The aim is to determine the biaxial strain in the (11-20) plane for which TiVC2 (R-3m) attains a volume per atom of 9.11 Å³, within a tolerance of 0.03 Å³. The calculations are carried out in UPET with PET-OMAD-S. Calculations are available only at the following settings: -2, -1, 0, +1 and +2 %.

The first run, at 0 %, gives 9.24 Å³. So far the result is too high. It is known that stretching a crystal usually gives it more volume. The search therefore moves to −1 %, which yields 9.11 Å³. The result is within the tolerance, so no further run is needed. In total, two runs were made.